At which pressure does Sc2TaNbO8 (Pnc2) have a lattice parameter a of 4.9885 Å, within 0.0050 Å? Calculations with MACE-MPA-0 in MACE provide the answer. Runs exist for 0, 4, 8, 12 and 16 GPa and for no other settings, so the question has to be answered on this grid.

We start at 8 GPa and obtain 5.0088 Å. Our current result is too high. We know from physics that pressure usually shortens the lattice parameters. This points to 12 GPa as the next setting, and the calculation gives 4.9857 Å. With this value inside the tolerance, the search is complete after two runs. Between the runs, an interpolation places the exact value of 4.9885 Å at about 11.52 GPa.